## A target elastic constant C13 among crystals that contain nickel

Here there are 11 crystals that contain nickel, and the goal is the one whose elastic constant C13 comes to 109.61 GPa, within 4.00 GPa. Each candidate is calculated separately with MACE-MPA-0, using MACE 0.3.16.

The earlier calculations give us the volume per atom of every candidate, as the table shows:

| candidate | structure | volume per atom (Å³) |
|---|---|---|
| Fe2Ni3 | I4/mmm | 11.3 |
| In2Ni3Au | P6/mmm | 17.2 |
| CaCoNiAs2 | I-4m2 | 16.6 |
| CoNi2Cu | P3m1 | 11.1 |
| NiPtSi | P-62m | 13.3 |
| Ni2CuSn | P3m1 | 13.4 |
| Hf2AlNi2 | P4/mbm | 16.2 |
| CaCoNiP2 | I-4m2 | 14.1 |
| AlNi3Bi | P-6m2 | 15.7 |
| CoNiSi2Ge2 | R-3m | 14.3 |
| Ni2Ru3 | P-3m1 | 13.9 |

What guides the choice is a trend in earlier results for crystals that contain nickel: where the volume per atom is larger, the elastic constant C13 is mostly lower.

First up is In2Ni3Au, which gives 59.65 GPa. The value is too low. The next choice is therefore CoNiSi2Ge2, which has a smaller volume per atom of 14.3 Å³, and its result is 112.38 GPa. This is the one we wanted, and the search ends after two runs.